Using PBE in SIESTA, we search for the biaxial strain in its plane that gives NiSb2Te4 (single layer) a work function of 4.399 eV, within a tolerance of 0.008 eV. In this set of calculations, runs are possible at 0, +1, +2 and +3 % and nowhere in between.

A first run at 0 % comes out at 4.248 eV.

We started at the edge of the range and landed too low. From here the search can only go one way, so we try +1 %. This gives 4.292 eV.

Drawing a straight line through the last two results, we expect the target at about +3.4 %. At +3 %, the nearest setting we can use, the result is 4.403 eV.

That meets the target, so we stop after three runs.